Which of 11 single layers has an ionisation energy of 6.088 eV, within 0.090 eV? The ionisation energy is calculated for one candidate at a time, with PBE in VASP.

Earlier calculations provide the band gap of all candidates. They are collected in the table below.

| candidate | band gap (eV) |
|---|---|
| Sn4Te3Se | 0.76 |
| SiGeSn2Se6S2 | 0.39 |
| BiSb5Se9 | 0.50 |
| Cu2Te4BrCl | 0.92 |
| Sc2Bi2Te2SeS3 | 0.77 |
| GeS2 | 1.40 |
| Ge2NCl | 0.67 |
| Al4Ga2Se3S3 | 2.10 |
| TiSnF8 | 3.90 |
| MgHgBr4 | 2.06 |
| As2Te3 | 0.58 |

Earlier results for single layers suggest a rule. A larger band gap mostly comes with a higher ionisation energy. Candidates were chosen with this in mind.

The first candidate is As2Te3. Its ionisation energy is 4.798 eV. This is too low. A crystal with a larger band gap is next. This is GeS2, with a band gap of 1.40 eV. It gives 5.683 eV. A straight line through the last two results puts the target at a band gap of about 1.78 eV. Of the remaining candidates, MgHgBr4 comes nearest, with 2.06 eV. It gives 7.002 eV. Of the values computed in three runs, the one for GeS2 (5.683 eV) came closest. By those results and the search rule, the wanted crystal should have a band gap between 1.40 eV and 2.06 eV. No untried candidate falls there, so the search ends without a result.